The target is a volume per atom of 14.14 Å³ for Zn13Fe (C2/m), with a tolerance of 0.01 Å³. The setting varied is biaxial strain in the (001) plane, and each point is calculated with r2SCAN in VASP. Calculations are available only at 0, +0.5, +1 and +1.5 %.

The first run, at 0 %, gives 13.94 Å³. The value so far is too low. Since stretching a crystal usually gives it more volume, the next run uses +0.5 %, which gives 14.01 Å³. A straight line through the two latest results crosses the target at roughly +1.43 %. With +1.5 % as the nearest available setting, the run gives 14.14 Å³. This meets the target within the tolerance, which ends the search.